Screening films that contain zinc for a target electron affinity

The goal is to find, among 8 films that contain zinc, a crystal with an electron affinity of 3.70 eV. A deviation of 0.06 eV is accepted. The electron affinity of each candidate is computed separately with PBE+D3(BJ) in CP2K. The crystal structures were relaxed beforehand with PBEsol.

For each candidate, the band gap is already available from earlier calculations. These values are collected in the following table.

| candidate | crystal structure | film | band gap (eV) |
|---|---|---|---|
| Mg5Zn3Sn2O10(11-20) | – | 8 Å, Sn at the surface | 2.463 |
| Mg3Zn2O5(001) | Immm | 7.5 Å | 0.954 |
| Mg2ZnCdO4(11-20) | R-3m | 7.7 Å | 0.464 |
| ZnSiP2(11-20) | P3m1 | 7.5 Å | 0.489 |
| MgZnO2(11-20) | P3m1 | 8.2 Å | 2.113 |
| InGaZnO4(11-20) | R3m | 5.0 Å | 1.154 |
| MgZn2CdO4(010) | Cm | 8.3 Å | 1.382 |
| Zn3HgS4(11-20) | P3m1 | 7.7 Å | 1.931 |

The choice of candidates follows a trend seen in earlier results for films that contain zinc. In these, a larger band gap usually comes with a smaller electron affinity. We start with Mg5Zn3Sn2O10(11-20). The calculation gives 2.56 eV. The target is higher than this result. A candidate with a smaller band gap is therefore chosen. MgZn2CdO4(010), at 1.382 eV, gives 4.33 eV. A straight line through the last two results puts the target at a band gap of about 1.767 eV. Of the crystals left, Zn3HgS4(11-20) comes nearest with 1.931 eV, and it gives 4.02 eV. The value is above the target. The next candidate needs a larger band gap. MgZnO2(11-20) has 2.113 eV and gives 3.57 eV. The search does not find the wanted crystal. Its band gap is expected between 1.931 eV and 2.113 eV, according to the results and the guiding rule. No untried candidate has a band gap in that interval. The best result so far belongs to MgZnO2(11-20), with 3.57 eV. This conclusion rests on four runs in total.